This section finds the strain along [100] under uniaxial stress that gives ZrTiSi4 (F222) a transverse strain of 0.410 %, within 0.040 %. All runs used PET-OMat-S as implemented in UPET 0.3.1. Only -2.4, -1.2, +1.2 and +2.4 % are available as settings for the runs.

The first run, at +1.2 %, gives -0.177 %. It is known that a crystal that is stretched in one direction usually shrinks across it. The result so far was too low, so the next setting was -2.4 %. This gave 0.390 %. The result is close enough to 0.410 %, so no further runs were needed.